Task: find the biaxial strain in the (0001) plane at which the density of GaInBi2 (R3m) reached 7.06 g/cm³, within 0.02 g/cm³. Calculations were run with PET-MAD-S 1.6 in UPET. We could run the calculations at -1.6, -0.8, 0, +0.8 and +1.6 %, and at no other settings.

First run at 0 %: 7.09 g/cm³.

The value so far was too high. Since stretching a crystal usually lowers its density, the next run used +1.6 %, on the side this pointed to, and gave 6.93 g/cm³.

The results at 0 % and +1.6 % lay on either side of the target. A run at +0.8 %, between the two, gave 7.01 g/cm³.

Between the neighbouring settings 0 % and +0.8 % the result crossed the target, 7.06 g/cm³, but neither run landed within the tolerance. Best result: 0 %, giving 7.09 g/cm³. A straight-line estimate placed the target near +0.30 %.